Runs with PBEsol in Quantum ESPRESSO were carried out on SnGeSiC (Pmm2) to find the pressure that gives a lattice parameter c of 5.14 Å, within 0.02 Å. Calculations can be carried out only at the following settings: 0, 5, 10 and 20 GPa.

A first run was made at 5 GPa, giving 5.49 Å. Because pressure usually shortens the lattice parameters, a value that is too high indicates on which side the next setting should lie. The run is therefore made with 10 GPa. It gives 5.35 Å. The linear estimate based on the last two runs is about 17.5 GPa. Since 20 GPa is the nearest available setting, it was chosen, giving 5.15 Å. This agrees with the target of 5.14 Å within the tolerance. The search is therefore completed, after three runs.